The aim is to find which of 16 crystals that contain germanium has an effective electron mass of 0.49 mₑ within 0.02 mₑ. Calculations with rev-vdW-DF2 in Quantum ESPRESSO treat the candidates one after the other. The table below gives the minimum direct gap of every candidate from earlier calculations.

```
candidate    structure  minimum direct gap (eV)
Ge2NCl          Pmn2_1                      1.1
Ge2Sn2TeS3          Pm                      0.5
Ge2BrN          Pmn2_1                      1.1
Ge2Bi2Te5        P-3m1                      0.6
ZnGeO2            C2/m                      1.4
Y2Ge2Te5         P-3m1                      0.9
Ge2NF             Aem2                      0.7
Ge4SnTe4S          R3m                      0.6
CdGe2I6          P-3m1                      2.1
GeSnCl4           C2/m                      2.5
Ge2Bi2Te4S         R3m                      0.7
GeO             Pmn2_1                      1.9
Ge2NF           Pmn2_1                      0.9
Ge4SnTe2S3         R3m                      0.5
Ge5Sn3Se5S3         Pm                      0.8
Ge4Te2SeS       P2_1/m                      0.5
```

For crystals that contain germanium, a larger minimum direct gap mostly goes with a larger effective electron mass in earlier results. We use this trend to choose the next candidate. We start with Y2Ge2Te5 and obtain an effective electron mass of 0.20 mₑ. The result lies below the target, which points to CdGe2I6 with its larger minimum direct gap of 2.1 eV. It yields 0.64 mₑ. A straight line through the last two results puts the target at a minimum direct gap of about 1.7 eV. Of the remaining candidates, GeO comes closest (1.9 eV) and gives 0.43 mₑ. The results to date and the search rule narrow the minimum direct gap of the wanted crystal to the range from 1.9 eV to 2.1 eV. No candidate that we have not yet tried falls within it, so the search stops after three runs. The closest value comes from GeO, at 0.43 mₑ.